Searching crystals of space group P2_1 for a target volume per atom

Which of these 9 crystals of space group P2_1 has a volume per atom of 13.03 Å³, give or take 0.10 Å³? We go through them one by one, computing the volume per atom with PBE+U in VASP.

We already know the mean atomic mass of all the candidates:

| candidate | mean atomic mass (u) |
|---|---|
| Ca2Fe2SiO7 | 27.66 |
| LiV2BiO7 | 39.07 |
| Ca2V2CrO9 | 27.00 |
| Ca3MnCr2O8 | 29.08 |
| Sr3CrGa2O8 | 41.59 |
| CaLaCr3O7 | 37.25 |
| NaScCrO4 | 26.28 |
| Ba2CrFeF9 | 42.58 |
| CoAgAs2O7 | 38.97 |

For crystals of space group P2_1, earlier results show that the mean atomic mass and the volume per atom mostly rise together, with a higher mean atomic mass going along with a larger volume per atom, and that guides the search. The first candidate is LiV2BiO7, with a volume per atom of 16.52 Å³. We're above the target, so we pick NaScCrO4, whose mean atomic mass of 26.28 u is lower. That gives 11.06 Å³. A straight line through the last two results puts the target at a mean atomic mass of about 30.89 u. Among the candidates left, Ca3MnCr2O8 comes nearest with 29.08 u, and it gives 12.08 Å³. The value is too low. The next choice is therefore CaLaCr3O7, which has a higher mean atomic mass of 37.25 u, and its result is 13.12 Å³. So this is the crystal we were looking for.